Target: a volume per atom of 13.305 Å³ ± 0.030 Å³ for ZnSnF6 (Pm). Parameter varied: biaxial strain in the (100) plane. Method: SevenNet-0+D3(BJ), SevenNet 0.13.0. The protocol allows calculations at -1, 0, +1 and +2 % and at no intermediate or further settings.

First setting: 0 %. Result: 13.108 Å³. The current result is too low. It is known that stretching a crystal usually gives it more volume, so the search moves to +2 %, where the value is 13.478 Å³.

Drawing a straight line through the two latest results puts the target near +1.1 %, so the next run is at +1 %. It gives 13.291 Å³. That lies within the tolerance, and no further runs are needed.

Each of the runs described is set out in the table that follows, in the order performed.

```
strain (%)  volume per atom (Å³)
0                         13.108
2                         13.478
1                         13.291
```